Search among crystals that contain yttrium for a target elastic constant C13

The elastic constant C13 of 8 crystals that contain yttrium is calculated one candidate at a time, with MACE-MPA-0+D3(BJ) in MACE, until one reaches 120.4 GPa within 2.0 GPa. Values of the mean nearest-neighbour distance, taken from earlier calculations, are listed for all candidates.

| candidate | mean nearest-neighbour distance (Å) |
|---|---|
| Y4As2O3 (P-6m2) | 2.45 |
| YScAl2N4 (R-3m) | 2.15 |
| YAlO3 (R32) | 2.01 |
| YInO3 (R32) | 2.20 |
| Y2AlGa2N5 (R-3m) | 2.19 |
| LaYSc2O6 (P-3m1) | 2.11 |
| YGaO3 (R32) | 2.08 |
| Y4As2S3 (P-6m2) | 2.73 |

The choice is guided by earlier results for crystals that contain yttrium: a larger mean nearest-neighbour distance usually comes with a lower elastic constant C13.

For Y4As2O3, the first candidate, the elastic constant C13 is 71.1 GPa. The value lies below the target, so YAlO3 is chosen for its smaller mean nearest-neighbour distance, 2.01 Å. It yields 122.2 GPa. This meets the target within the tolerance, so the search ends here with this crystal.